**Searching films that contain tin for a wanted electron affinity**

This search covers 8 films that contain tin. The target is an electron affinity of 5.83 eV, within 0.08 eV. We run PBE+D3 in GPAW 26.7.0 for one candidate at a time. We did not relax the structures with the same method. The relaxation was done before, with PBEsol.

For each candidate, the band gap is known from earlier work. Here are the values.

| candidate | crystal structure | film | band gap (eV) |
|---|---|---|---|
| ZnSnSbAs(110) | – | 9 Å, As at the surface | 0.307 |
| ZnSnSbP(110) | – | 9 Å, P at the surface | 0.325 |
| SnSiO4(100) | Pmn2_1 | 8.9 Å | 0.583 |
| ZnSnP2(110) | I-42d | 7.9 Å | 0.681 |
| SnGeSiC(11-20) | P3m1 | 3.7 Å | 0.762 |
| Cd2SnTeSe2(11-20) | P-3m1 | 4.2 Å | 1.404 |
| SnC(110) | zinc blende | 7.1 Å, H-capped | 2.168 |
| Sn3PbO8(100) | Cmmm | 10.2 Å | 0.459 |

Among films that contain tin, the electron affinity is mostly smaller where the band gap is larger. This is known from earlier results. We choose candidates with it in mind. We start with Sn3PbO8(100). Its electron affinity comes out as 6.63 eV. This is too high. So we pick a crystal with a larger band gap: SnGeSiC(11-20), with 0.762 eV. It gives 3.94 eV. A straight line through the last two results reaches the target at a band gap of about 0.549 eV. The nearest remaining candidate is SnSiO4(100), with 0.583 eV. We get 5.79 eV. This is the crystal we were looking for.